**Effective electron mass target across crystals that contain tin**

Target: effective electron mass of 0.257 mₑ, tolerance 0.020 mₑ, among 10 crystals that contain tin. Effective electron mass is computed per candidate, using PBEsol in ABINIT 10.8.3.

Earlier calculations supply band gap for all candidates, listed below.

```
candidate  structure  band gap (eV)
Mg2GeSnO6         R3           2.55
SnC3O8            C2           2.87
BaZr2SnO6       Amm2           3.10
SiSnS4           I-4           2.09
HfSn3O8         Immm           1.64
BaSn2PbO6       Pmm2           0.98
Si2GeSnO8       Cmm2           2.42
SiSn3O8           P2           1.57
SiSnC2O8        Imm2           2.21
ZnCdSn2O6         R3           1.20
```

The choice follows a trend seen before in crystals that contain tin. A larger band gap there mostly means a larger effective electron mass. First candidate: SiSnS4. Effective electron mass: 0.403 mₑ. The result is above target, so SiSn3O8, with a smaller band gap of 1.57 eV, is next. It gives 0.211 mₑ. Line through the last two results: band gap ≈ 1.69 eV. Nearest candidate left is HfSn3O8 at 1.64 eV. It gives 0.255 mₑ. This crystal is the one the search was looking for.